Which strain along [100] under uniaxial stress brings the volume per atom of RuB4 (Pnnm) to 8.195 Å³? We accept results within 0.007 Å³. Each run is done with VASP 6.6.1 at the PBE level. Runs can be done at -2.4, -1.2, 0, +1.2 and +2.4 % and nowhere else. Any answer has to come from one of these settings.

Starting point: 0 %. This gives 8.247 Å³.

The last result is too high. The relevant physics is that stretching a crystal usually gives it more volume. -1.2 % lies on the side this suggests. Its result is 8.213 Å³.

We moved in the right direction but fell short. So we go on to -2.4 %. The result is 8.179 Å³.

The target of 8.195 Å³ lies between the results for -2.4 % and -1.2 %. These two settings are neighbours. Neither result falls within the tolerance. The nearest is -2.4 %, at 8.179 Å³. A linear estimate puts the matching setting at about -1.8 %.